Here we look for the pressure at which the lattice parameter a of TiSnPbC (P3m1) equals 3.482 Å, within 0.003 Å, based on MACE-MPA-0 calculations in MACE. Runs are available only at the following settings: 0, 1, 2 and 4 GPa.

The first calculation is done at 0 GPa and comes out at 3.499 Å. At this point the value is too high. We know that pressure usually shortens the lattice parameters. Following that, the next choice is 1 GPa, and the result is 3.481 Å.

That is within the tolerance, so the search ends here. To hit 3.482 Å exactly, interpolation between the runs gives a setting of about 0.94 GPa.